## Biaxial strain in the (0001) plane as a route to a target strain normal to the plane in MnGeN2 (P3m1)

At what biaxial strain in the (0001) plane does the strain normal to the plane of MnGeN2 (P3m1) reach 0.86 % within 0.08 %? Runs with PBE in VASP settle this. Calculations are available only at -2, -1, +1 and +2 %, so the answer must be chosen from these settings.

A first calculation at -1 % yields 0.43 %.

Because a crystal that is stretched in a plane usually gets thinner across it, a value that is too low calls for a move to -2 %. That setting gives 0.89 %.

The result is within the tolerance, which ends the search after two runs.

An interpolation between runs gives about -1.93 % as the setting for exactly 0.86 %.